## Finding the biaxial strain in the (001) plane that gives InAgAsCl (I2_12_12_1) the in-plane stress we want

Which biaxial strain in the (001) plane gives InAgAsCl (I2_12_12_1) an in-plane stress of -0.82 GPa, to within 0.08 GPa? We find out by calculating with PBE in Quantum ESPRESSO 7.5. The runs are limited to -2, -1, +1 and +2 %, and nothing in between.

Running first at +2 %, we get 0.88 GPa. Right now we are too high. Here the physics helps: more stretching needs more tensile stress. That points us to -1 %, which gives -0.39 GPa.

A straight line through our last two results says about -2.0 %. We pick -2 %, the setting nearest to it, and get -0.77 GPa. We now hit -0.82 GPa within the tolerance, which finishes the search after three runs.